## Finding a target maximum zone-centre phonon frequency without LO shift among crystals that contain silver

Task: which of 8 crystals that contain silver has a maximum zone-centre phonon frequency without LO shift of 135.15 cm⁻¹, within 10.00 cm⁻¹? We calculate the maximum zone-centre phonon frequency without LO shift with revPBE in SIESTA, one candidate at a time. Earlier calculations provide one more number per candidate, the mean nearest-neighbour distance. See the table.

| candidate | mean nearest-neighbour distance (Å) |
|---|---|
| ScAlAg2O4 (P-3m1) | 2.07 |
| CaAg2O2 (C2/c) | 2.15 |
| SrAg4Bi2 (R-3m) | 3.06 |
| AlAg (CsCl type) | 2.83 |
| AgPdSn8 (C222) | 2.88 |
| Al2AgPd (Heusler) | 2.74 |
| AgBiS2 (R-3m) | 2.85 |
| InAgPCl (P3m1) | 2.54 |

Which candidate comes next? For crystals that contain silver, earlier results help. A larger mean nearest-neighbour distance there mostly means a lower maximum zone-centre phonon frequency without LO shift. For Al2AgPd, the first candidate, the maximum zone-centre phonon frequency without LO shift is 239.42 cm⁻¹. This is too high. So we pick a crystal with a larger mean nearest-neighbour distance: AgPdSn8, with 2.88 Å. It gives 140.58 cm⁻¹. This is the crystal we were looking for.